## Sn (diamond): setting the density by biaxial strain in the (001) plane

The question is which biaxial strain in the (001) plane brings the density of Sn (diamond) to 5.63 g/cm³, within 0.01 g/cm³. Calculations with GFN1-xTB in tblite answer it. The available settings are -3, -1.5, 0, +1.5 and +3 %. No others can be run.

The first run, at 0 %, gives 5.73 g/cm³. The value so far is too high. It is known that stretching a crystal usually lowers its density. This points to +3 %. The run there gave 5.63 g/cm³. This is close enough to 5.63 g/cm³. The search is complete.